**CaF2 (fluorite): reaching a set mean nearest-neighbour distance by adjusting biaxial strain in the (001) plane**

My target is a mean nearest-neighbour distance of 2.38 Å for CaF2 (fluorite), with a tolerance of 0.01 Å. I vary the biaxial strain in the (001) plane and calculate each setting with PBEsol in VASP. My runs are restricted to -2.4, -1.2, 0, +1.2 and +2.4 %.

I started at 0 %, which gives 2.35 Å.

The value so far was too low. Since stretching a crystal usually moves its atoms apart, I moved to +2.4 %, on the side this points to, and obtained 2.38 Å. This result lies within the tolerance, and I ended the search at this point.